For Co3Pd (C2/m), the biaxial strain in the (001) plane is to be found at which the in-plane stress equals 4.253 GPa within 0.600 GPa. To this end, a series of calculations is performed in VASP 6.6.1 with PBEsol. Runs were possible at -1.5, -0.75, +0.75 and +1.5 % only, and the discussion below is confined to these settings.

A first run is made at +1.5 %, yielding 5.966 GPa. At +0.75 %, the calculation gives 3.147 GPa. This setting was selected because the preceding value was too high and because more stretching needs more tensile stress. A linear interpolation between the results for +0.75 % and +1.5 % suggests that the target of 4.253 GPa would be reached at approximately +1.04 %. These two settings are neighbours, however, and neither yields a result within the tolerance, so the search ends without a match. The closer of them is +0.75 %, with 3.147 GPa.